The question was at which strain along [0001] under uniaxial stress the minimum direct gap of Mg2ZnO3 (P-3m1) would come to 4.663 eV, with a tolerance of 0.010 eV. Calculations with mBJ in VASP 6.6.1 were used to answer it. The crystal structures had been relaxed beforehand with PBE. The available settings were 0, +1, +2 and +3 %, and no runs were made at other values.

Starting at 0 %, the calculation returned 4.868 eV. The first result, obtained at the end of the available range, was too high. Only one direction was left to search, and +2 % was tried next. It gave 4.739 eV. From the last two runs, a linear estimate placed the target near +3.2 %. We used the closest available setting, +3 %, and obtained 4.667 eV. This was within the tolerance, and the search ended there.